We have 11 crystals of space group R3m that contain oxygen and want the one whose elastic constant C44 is 26.80 GPa, give or take 2.00 GPa. Using PBE in VASP, we compute the elastic constant C44 candidate by candidate.

For reference, these are the formation energies of the candidates from earlier calculations.

```
candidate,formation energy (eV/atom)
CuSbSO,-0.5207
Mg2ZnCdO4,-1.9052
AlInHgO4,-1.6177
BaCeO2F2,-3.4912
Cu3AuSO,-0.2178
ScInCdO4,-2.0653
Cu3AgSO,-0.2466
TiGe2SnO6,-1.7660
NaCu3SO,-0.5209
BaTiO3,-3.0984
ScAlO3,-3.2467
```

The choice is guided by earlier results for crystals of space group R3m that contain oxygen, in which those with a higher formation energy mostly have a lower elastic constant C44.

We begin with Mg2ZnCdO4, which gives 61.84 GPa. Since the result is above the target, we pick NaCu3SO, with a higher formation energy of −0.5209 eV/atom. Result: 5.13 GPa. Too low, so we move to a lower formation energy and try AlInHgO4 (−1.6177 eV/atom), which gives 5.83 GPa. The value is too low. Going to a lower formation energy, the next candidate is TiGe2SnO6 at −1.7660 eV/atom, giving 27.13 GPa. At 27.13 GPa, TiGe2SnO6 reaches the target. The search needed four runs.